The question here is which of 14 crystals that contain potassium has a band gap of 1.9 eV, to within 0.3 eV. I calculated the band gap of the candidates one after another with mBJ, using VASP. The crystal structures were relaxed beforehand with r2SCAN. The mean atomic mass of each candidate is already known and is listed in the table below.

| candidate | structure | mean atomic mass (u) |
|---|---|---|
| K6Au2Si3Ge5 | Pm | 67.2 |
| Rb2KAlF6 | Fm-3m | 35.1 |
| KBaI3 | P4/mbm | 111.4 |
| KCdP | P4/nmm | 60.8 |
| KZnF3 | cubic perovskite | 32.3 |
| KGeI3 | R3m | 98.5 |
| K3TaO8 | I-42m | 35.5 |
| K2SnF6 | Fm-3m | 34.5 |
| KNb2CuO6 | R32 | 38.4 |
| KAlSiO4 | P6_3 | 22.6 |
| KNaIn2Te4 | I422 | 100.3 |
| KLaGeO4 | P4/nmm | 44.9 |
| K2CaC2O6 | R-3m | 21.7 |
| K3Sb2Cl9 | P321 | 48.6 |

I chose candidates using a trend seen in earlier results for crystals that contain potassium: those with a higher mean atomic mass mostly have a smaller band gap.

The search opened with K3Sb2Cl9, which yielded 3.0 eV. That is too high. Moving to a higher mean atomic mass, I calculated K6Au2Si3Ge5, whose mean atomic mass is 67.2 u, and found 1.0 eV. A straight line through the last two results puts the target at a mean atomic mass of about 58.8 u. Of the remaining candidates, KCdP comes closest, at 60.8 u, and it gave 1.8 eV. The crystal thus meets the criterion, and the search was complete after three runs.